For NiPdSiGe (Pmc2_1), the density depends on biaxial strain in the (001) plane. Which value gives 7.725 g/cm³, within 0.010 g/cm³? PBE calculations in VASP decide. Each run must use one of the listed settings. These are -1, 0, +1 and +2 %.

First try: 0 %. This gives 7.652 g/cm³. Here the result is too low. It is known that stretching a crystal usually lowers its density. Following this, we try -1 %. It yields 7.723 g/cm³. It meets the tolerance. In total the search took two runs.